Screening crystals that contain strontium by shear modulus

Which of 15 crystals that contain strontium has a shear modulus of 23.6 GPa, within 3.0 GPa? We calculate the shear modulus for one candidate at a time, using PBEsol in the unnamed code.

Below is the formation energy of each candidate. These numbers are from earlier calculations.

| candidate | structure | formation energy (eV/atom) |
|---|---|---|
| Sr3Zr2TiO9 | Cmmm | -3.30 |
| KSrNb2O6 | P4/mmm | -2.81 |
| CsSrI3 | cubic perovskite | -1.81 |
| Sr2Ca2As2O | Imm2 | -1.68 |
| SrCaGe2O6 | Pmma | -2.30 |
| SrCd2O3 | Immm | -1.59 |
| Sr3Si2P4 | C2/c | -0.90 |
| SrSb2O6 | P-31m | -1.95 |
| Sr2CuO3 | Immm | -2.17 |
| SrBiSbO6 | P312 | -1.69 |
| SrCaTe2 | P4/mmm | -1.68 |
| Sr2MnSnO6 | P-3m1 | -2.18 |
| SrCa2F6 | P-3m1 | -3.95 |
| SrCa4O5 | C2/m | -2.98 |
| SrCuSeO | Cmcm | -1.29 |

The choice was guided by earlier results for crystals that contain strontium. In that group, those with a higher formation energy mostly have a lower shear modulus.

1. We start with SrCa2F6. The result is 37.6 GPa.
2. Since the result is too high, we look for a higher formation energy. Sr3Zr2TiO9 has -3.30 eV/atom. Its result is 74.2 GPa.
3. Sr3Zr2TiO9 did not behave as expected. Its result is further from the target. This shows that formation energy is not the only factor. We keep searching. Since the result is too high, we look for a higher formation energy. Sr2CuO3 has -2.17 eV/atom. Its result is 59.6 GPa.
4. The result is above the target. The next candidate should have a higher formation energy. We choose SrCd2O3, at -1.59 eV/atom. It gives 38.1 GPa.
5. Fitting a straight line to the last two results, we expect the target at a formation energy of about -1.20 eV/atom. The best match left is SrCuSeO, with -1.29 eV/atom. This gives 21.6 GPa.

This is within the tolerance. So this crystal is the one, found after five runs.